## Search over strain along [11-20] under uniaxial stress for a target band gap in Al2O3 (R-3c)

The aim here is to find the strain along [11-20] under uniaxial stress at which Al2O3 (R-3c) has a band gap of 5.977 eV, within 0.010 eV. The band gap was calculated with PBEsol in Quantum ESPRESSO 7.5. Only the settings -0.8, 0, +0.8 and +1.6 % are accessible in these calculations.

The search begins at 0 %, with a result of 6.071 eV. The value is above the target. Since one run alone cannot tell us which way to go, we tried +0.8 % next and obtained 5.981 eV. With this, the target of 5.977 eV is met within the tolerance, and the search is finished after two runs.